Matching a wanted density among crystals of three elements

The goal is a crystal with a density of 6.45 g/cm³, within 0.08 g/cm³, from a pool of 13 crystals of three elements. Calculations with GFN1-xTB, run in tblite 0.8.0, check the candidates one by one.

The mean atomic masses of all candidates are known from the start:

| candidate | mean atomic mass (u) |
|---|---|
| Si6SnC7 (R3m) | 26.52 |
| Ge9Sn2C (Cm) | 75.26 |
| Ag2IBr (P4/nmm) | 105.64 |
| In7P6N (Imm2) | 71.69 |
| SiGe3Sn4 (P3m1) | 90.10 |
| SiGe6Sn (Pm) | 72.82 |
| Al5As4P (I-4) | 46.56 |
| Si7Sn2C (Cm) | 44.60 |
| ZrSi4C5 (Imm2) | 26.36 |
| Al4As3P (Pm) | 45.46 |
| In7As2P5 (C2) | 79.18 |
| B5SbP4 (Imm2) | 29.97 |
| GaInP2 (P-4m2) | 61.62 |

Earlier results for crystals of three elements show that those with a higher mean atomic mass mostly have a higher density. This guides the choice of the next candidate.

For ZrSi4C5, the first candidate, the result is 3.60 g/cm³. The result lies below the target. We move to a crystal with a higher mean atomic mass, SiGe3Sn4 (90.10 u), and get 5.33 g/cm³. That is too low, so the next candidate should have a higher mean atomic mass: Ag2IBr, at 105.64 u. It gives 6.47 g/cm³. After three runs, Ag2IBr delivers 6.47 g/cm³, which meets the target of 6.45 g/cm³.